PET-OMat-S calculations in UPET are run on 14 crystals of space group P4/mmm, one at a time, until one shows a density of 5.70 g/cm³ within 0.20 g/cm³. The mean atomic mass of each candidate is known in advance and given below.

| candidate | mean atomic mass (u) |
|---|---|
| GdYN2 | 69 |
| Mg2Mn6CN | 40 |
| In2Rh | 111 |
| Sc2AlRu | 54 |
| Re2MoO9 | 51 |
| Ti3Pd5 | 84 |
| Mn2AlAu | 83 |
| Mn2ZnAu | 93 |
| ZnHgSeS | 94 |
| LuGa2Pt | 127 |
| LaAl7N8 | 27 |
| NbRu | 97 |
| AlRu2Mo3 | 86 |
| SrCaTe2 | 96 |

Earlier results for crystals of space group P4/mmm show that those with a higher mean atomic mass mostly have a higher density. This guides the choice.

The search starts with GdYN2, which yields 7.53 g/cm³.

To bring the value down, the next choice has a lower mean atomic mass: Re2MoO9, with 51 u, giving 6.18 g/cm³.

Drawing a straight line through the last two points gives a mean atomic mass of about 45 u for the target. Mg2Mn6CN, with 40 u, is the nearest remaining candidate and gives 5.75 g/cm³.

This crystal is the match, and the search concludes.